**Worked example: which of the crystals of space group R-3m has the wanted minimum direct gap**

Problem: which of 11 crystals of space group R-3m has a minimum direct gap of 3.956 eV, within 0.200 eV? We calculate the minimum direct gap one candidate at a time, with PBE in VASP 6.6.1.

The table lists the formation energy of each candidate. These values come from earlier calculations.

| candidate | formation energy (eV/atom) |
|---|---|
| Mg4HgO5 | −2.1565 |
| BaCdF4 | −2.9602 |
| KYF4 | −3.7130 |
| Sr2IN | −1.1437 |
| KSbO2 | −1.2107 |
| KBiS2 | −0.7986 |
| Mg7Te6Se | −0.8601 |
| Cs4TiGeCl12 | −1.6656 |
| Mg6CdS7 | −1.2916 |
| KLaO2 | −2.6734 |
| BaMgF4 | −3.4736 |

For crystals of space group R-3m, earlier results link the formation energy to the minimum direct gap. A higher formation energy mostly comes with a smaller minimum direct gap. The search follows this trend. We start with Mg7Te6Se. The calculation gives 1.050 eV. The result falls short of the target. The next candidate should have a lower formation energy. We take KLaO2, whose formation energy is −2.6734 eV/atom, and obtain 3.871 eV. The result agrees with the target 3.956 eV within the tolerance. The search ends with this crystal after two runs.